The question here is which pressure brings the lattice parameter c of PdTe2 (CdI2 type) to 5.08 Å within 0.01 Å. It is answered with rVV10 calculations in VASP 6.6.1. The choice is limited to 0, 1.5, 3 and 6 GPa, because runs were possible only at these settings.

The search begins at 0 GPa, and the result there is 5.31 Å. Up to this point the value was too high. It is known that pressure usually shortens the lattice parameters, so the search moved to 1.5 GPa and obtained 5.24 Å.

A straight line through the last two runs reaches the target at about 4.9 GPa. The nearest available setting is 6 GPa, which gives 5.08 Å. The result lies close enough to 5.08 Å to count as a match, and the search stopped here.